Which of 13 crystals that contain tin has an effective electron mass of 0.46 mₑ, within 0.02 mₑ? The effective electron mass is calculated for one candidate at a time with PBE in VASP.

For each candidate, the band gap from earlier calculations is as follows.

```
candidate      structure  band gap (eV)
MgZnCd2Sn4O12         R3            1.3
HfSn3O8             Pmm2            1.4
Al2Ga2SnO8          C2/m            2.5
MgGeSn2O6             R3            1.9
TiSn3O8              R-3            1.8
Sr2TiSnO6           Amm2            2.4
SiGeSn2O8           Imm2            1.4
ZnHgSn2O6             R3            0.6
Si5Sn3             P-43m            0.4
Si3SnC4            P-43m            1.8
SiGeSn4N8             Pm            0.7
SiGe2SnS5             Cm            0.6
NaLaSn2O6           C2/m            2.3
```

The choice is guided by earlier results for crystals that contain tin, in which the effective electron mass is mostly larger where the band gap is larger.

The first candidate, SiGeSn2O8, gives an effective electron mass of 0.22 mₑ.

To raise the result, NaLaSn2O6, with a larger band gap of 2.3 eV, is calculated next: 0.45 mₑ.

This crystal is therefore the one sought, and the search ends.